At which pressure does the mean nearest-neighbour distance of Ge3PbTe4 (R3m) reach 2.8484 Å, within 0.0008 Å? Calculations with r2SCAN in VASP are used to answer this question. Calculations are available only at the following settings: 0, 1, 2 and 3 GPa.

A first calculation at 0 GPa yields 2.8499 Å.

It is well established that pressure usually brings the atoms closer together. As the current result was too high, the setting 2 GPa was the sensible next choice, and it returned 2.8424 Å.

As the target lies between the outcomes at 0 GPa and 2 GPa, the following calculation is placed at 1 GPa, and it returns 2.8459 Å.

This search finds no suitable setting. The results for the neighbouring settings 0 GPa and 1 GPa enclose 2.8484 Å, though neither comes within the tolerance. The nearer result belongs to 0 GPa, at 2.8499 Å, and a linear interpolation between the pair meets the target at about 0.4 GPa.